# The share of Pt replaced by Pd that gives PtS (P4_2/mmc) a chosen transverse speed of sound

The transverse speed of sound of PtS (P4_2/mmc) should come to 1.94 km/s, within 0.01 km/s. The share of Pt replaced by Pd that achieves this is sought with MACE-MPA-0 in MACE. Runs are possible only at 0, 25, 75 and 100 %.

Run one: 75 %, giving 1.88 km/s. That is too low. One run cannot show which way to go, so a second one follows at 25 %. It gives 1.74 km/s.

By a linear estimate, the target lies near 96 %. The next run uses the nearest setting, 100 %, and returns 1.94 km/s. That meets the target: 100 %, with 1.94 km/s, after three runs.

For reference, the runs in the order they were carried out:

```
share replaced (%),transverse speed of sound (km/s)
75,1.88
25,1.74
100,1.94
```